In this example we had 12 films with (11-20) faces and wanted to find one with an ionisation energy of 5.54 eV, within 0.09 eV. We calculated the ionisation energy with r2SCAN in VASP, one candidate at a time. We did not relax the structures in this step. They had already been relaxed with PBE. Earlier calculations had given us the band gap for each candidate. The table below lists them.

```
candidate,crystal structure,film,band gap (eV)
GaAlSb2(11-20),R3m,6.6 Å,0.26
Al3GaPN3(11-20),P3m1,6.6 Å,1.52
Al4InSb5(11-20),R3m,6.7 Å,0.29
Ga5As4P(11-20),R3m,4.0 Å,1.89
Cs2O(11-20),R-3m,10.7 Å,0.81
AlIn2SbAs2(11-20),P3m1,8.7 Å,1.27
KYS2(11-20),R-3m,4.1 Å,3.56
GaAlN2(11-20),–,"8 Å, Ga at the surface",2.47
LiCrSeS(11-20),R3m,7.2 Å,0.38
SrMg2N2(11-20),P-3m1,7.3 Å,1.03
AlGa2In2P5(11-20),R3m,6.0 Å,0.88
Si3Sn(11-20),R3m,"8.1 Å, H-capped",1.39
```

Among films with (11-20) faces, a larger band gap had mostly gone together with a higher ionisation energy in earlier results. This pattern helped us decide which candidate to try.

Our first calculation was for Al3GaPN3(11-20), which gave 5.14 eV. The last value was too low, so we looked for a larger band gap. With 2.47 eV, GaAlN2(11-20) fit, and it gave 5.92 eV. From a linear estimate through the last two points, the target lay near a band gap of 2.01 eV. The nearest candidate left was Ga5As4P(11-20), with 1.89 eV. Its result was 5.55 eV. The value lay within the tolerance, so this crystal was the one, and the search was complete after three runs.